For Li2NbBiO6 (R-3), the density should reach 5.86 g/cm³, within 0.01 g/cm³. The biaxial strain in the (0001) plane needed is found with PBE in VASP. Calculations are available only at 0, +0.75, +1.5 and +2.25 %.

The search starts at 0 %, which gives 5.91 g/cm³. So far the result is too high, and stretching a crystal usually lowers its density. The search therefore continues with +1.5 %, giving 5.81 g/cm³. A straight line through the last two runs reaches the target at about +0.75 %. The nearest available setting, +0.75 %, gives 5.86 g/cm³. The result is within the tolerance, and no further run is needed.